Finding a target density among crystals of space group P-1 that contain nitrogen

This search goes through 13 crystals of space group P-1 that contain nitrogen to find one with a density of 4.363 g/cm³ within 0.200 g/cm³. Candidates are calculated one by one using PBE in VASP. For every candidate, the mean atomic mass is known beforehand and listed here.

```json
[
  {"candidate": "YGaC2N2", "mean atomic mass (u)": 35.11},
  {"candidate": "AgPtC2N2", "mean atomic mass (u)": 59.16},
  {"candidate": "ZrNb2N4", "mean atomic mass (u)": 47.58},
  {"candidate": "YAuC2N2", "mean atomic mass (u)": 56.32},
  {"candidate": "YPtC2N2", "mean atomic mass (u)": 56.00},
  {"candidate": "Si3N2", "mean atomic mass (u)": 22.45},
  {"candidate": "ZnInC2N2", "mean atomic mass (u)": 38.71},
  {"candidate": "MgZr2N", "mean atomic mass (u)": 55.19},
  {"candidate": "AlN", "mean atomic mass (u)": 20.49},
  {"candidate": "VAl4N5", "mean atomic mass (u)": 22.89},
  {"candidate": "H6C3NO", "mean atomic mass (u)": 6.55},
  {"candidate": "Sr4SnN4", "mean atomic mass (u)": 58.36},
  {"candidate": "B6N", "mean atomic mass (u)": 11.27}
]
```

Within crystals of space group P-1 that contain nitrogen, earlier results link the two properties. Crystals with a higher mean atomic mass mostly have a higher density, and we pick the next candidate with this in mind.

For AgPtC2N2, the first crystal we try, the result is 6.785 g/cm³.

We are above the target. The next crystal, YGaC2N2, has a lower mean atomic mass (35.11 u) and gives 4.351 g/cm³.

That matches the target within the tolerance, and the search ends with this crystal.